Among 13 crystals that contain oxygen, the task is to find a crystal whose mean nearest-neighbour distance is 2.06 Å to within 0.01 Å. The mean nearest-neighbour distance is calculated with PBEsol+U, in ABINIT 10.8.3, candidate by candidate. The mean atomic mass of each candidate is already known and is listed below.

```json
[
  {"candidate": "SnO2 (rutile)", "mean atomic mass (u)": 50},
  {"candidate": "BaTiO3 (cubic perovskite)", "mean atomic mass (u)": 47},
  {"candidate": "HfPbO3 (cubic perovskite)", "mean atomic mass (u)": 87},
  {"candidate": "TiO2 (rutile)", "mean atomic mass (u)": 27},
  {"candidate": "TiSnO4 (Cmmm)", "mean atomic mass (u)": 38},
  {"candidate": "BaSnO3 (cubic perovskite)", "mean atomic mass (u)": 61},
  {"candidate": "BaSrTi2O6 (Fm-3m)", "mean atomic mass (u)": 42},
  {"candidate": "TiO2 (P4_2/nmc)", "mean atomic mass (u)": 27},
  {"candidate": "PbTiO3 (cubic perovskite)", "mean atomic mass (u)": 61},
  {"candidate": "SrTiO3 (I4/mcm)", "mean atomic mass (u)": 37},
  {"candidate": "HfO2 (P4_2/nmc)", "mean atomic mass (u)": 70},
  {"candidate": "ZrTiO4 (I4_1md)", "mean atomic mass (u)": 34},
  {"candidate": "SnO2 (P4_2/nmc)", "mean atomic mass (u)": 50}
]
```

Earlier results suggest that, within crystals that contain oxygen, the mean nearest-neighbour distance is mostly larger where the mean atomic mass is higher. This informs the next choice.

The first candidate is TiSnO4, with a mean nearest-neighbour distance of 1.99 Å. Too low, so the search moves to a higher mean atomic mass and takes SnO2 (rutile), with 50 u. The result is 2.06 Å. The result is close enough to the target, and the search among crystals stops here.